# Adjusting the pressure to set the change in volume per atom of Cu7Rh (P-6m2)

At which pressure does the change in volume per atom of Cu7Rh (P-6m2) reach -7.1 %, within 0.2 %? Calculations with MACE-MPA-0 in MACE answer this. Calculations are available only at the following settings: 2.5, 5, 7.5 and 10 GPa.

The search starts at 5 GPa, where the calculation gives -4.0 %. This is too high, and a single run does not tell us in which direction to move, so a second run is made at 2.5 GPa. It gives -2.1 %. A straight line through the last two points meets the target at about 9.1 GPa. The nearest available setting, 10 GPa, yields -7.0 %. That is within the tolerance, and the search stops here.